The task is to find a crystal with a longitudinal speed of sound of 4.50 km/s, within 0.10 km/s, among 12 crystals that contain aluminium. Calculations run one by one with PET-OMat-S in UPET 0.3.1.

Candidates and their known mean atomic mass:

| candidate | mean atomic mass (u) |
|---|---|
| Al4Ni3Ru (Im-3m) | 48.1 |
| TiNb3Al2Cu6 (P-3m1) | 63.5 |
| AlCu2Ir (R3m) | 86.6 |
| Al2Ga4Sb3P3 (Pm) | 65.9 |
| Al5Fe3 (P4/mmm) | 37.8 |
| Al5AgWMo (P4/mmm) | 65.3 |
| Al2RhIr (P4/mmm) | 87.3 |
| TiAlMoC (P-3m1) | 45.7 |
| Al4Co3 (Cm) | 40.7 |
| TaAl2Ru3 (P4/mmm) | 89.7 |
| AlInAuAs3 (Cm) | 93.9 |
| Al6CoNi2 (P-31m) | 37.6 |

Guide for this search: among crystals that contain aluminium, those with a higher mean atomic mass mostly have a lower longitudinal speed of sound. This comes from earlier results.

The search starts with AlInAuAs3, which gives 3.41 km/s. That is too low. Next comes a crystal with a lower mean atomic mass: Al2Ga4Sb3P3, at 65.9 u. It gives 4.85 km/s. That is too high. Next comes a crystal with a higher mean atomic mass: AlCu2Ir, at 86.6 u. It gives 4.51 km/s. The target was 4.50 km/s. This crystal meets it. No further candidates are needed.